Screening crystals that contain barium for a target maximum zone-centre phonon frequency without LO shift

The question here is which of 11 crystals that contain barium has a maximum zone-centre phonon frequency without LO shift of 351 cm⁻¹, within 20 cm⁻¹. The maximum zone-centre phonon frequency without LO shift is calculated for one candidate at a time with WC in SIESTA.

Each candidate's volume per atom has been calculated before, and the table below summarizes these results.

| candidate | structure | volume per atom (Å³) |
|---|---|---|
| BaTiSe3 | P4mm | 25.1 |
| BaSi2 | P4_332 | 25.0 |
| BaLi2Se2 | I4/mmm | 22.7 |
| BaSrHf2O6 | Fm-3m | 14.1 |
| BaSrPb2O6 | Fm-3m | 15.9 |
| Ba2YTaO6 | C2/m | 14.9 |
| Ba2ZnB2O6 | R-3m | 12.3 |
| BaSrF4 | P4/mmm | 17.8 |
| BaMoO3 | cubic perovskite | 13.0 |
| BaMoSe4 | I4_1/a | 30.5 |
| BaTiTe3 | P6_3/mmc | 31.0 |

Since, among crystals that contain barium, the maximum zone-centre phonon frequency without LO shift has mostly been lower where the volume per atom is larger, the workflow takes this into account when choosing the next candidate.

The first calculation, for Ba2ZnB2O6, yields 1197 cm⁻¹. This is too high, so the next candidate should have a larger volume per atom. The choice is BaTiTe3, whose volume per atom is 31.0 Å³, and it gives 268 cm⁻¹. A linear estimate based on the last two results points to a volume per atom of about 29.3 Å³, so BaMoSe4, whose volume per atom of 30.5 Å³ is nearest among those left, is calculated next. It gives 358 cm⁻¹. This crystal is therefore the one the search was looking for, and the search ends after three runs.